The question here is which of 10 crystals of space group C2/m has a maximum zone-centre phonon frequency without LO shift of 635.88 cm⁻¹ to within 10.00 cm⁻¹. We calculate the maximum zone-centre phonon frequency without LO shift candidate by candidate with PET-MAD-S 1.6, using UPET.

For guidance we list the known mean atomic mass of each candidate:

| candidate | mean atomic mass (u) |
|---|---|
| Zr2Ti2NbN5 | 44 |
| NbMo2Si6 | 50 |
| Au3PdSn2 | 156 |
| Sr2Ta2GaIr4 | 153 |
| Y6AlInN8 | 49 |
| Cs2SiS4 | 60 |
| WMoSi4 | 65 |
| Zr4Nb3N7 | 53 |
| WMoSi2Ge2 | 80 |
| YSc6InN8 | 37 |

In earlier results for crystals of space group C2/m, candidates with a higher mean atomic mass mostly had a lower maximum zone-centre phonon frequency without LO shift, so we let the mean atomic mass steer the search. Calculating WMoSi2Ge2 first, we find a maximum zone-centre phonon frequency without LO shift of 372.41 cm⁻¹. Since the value is too low, the next candidate should have a lower mean atomic mass. We chose YSc6InN8, with 37 u, and found 638.32 cm⁻¹. That result lies within the tolerance, which makes this crystal the one sought. The search took two runs in total.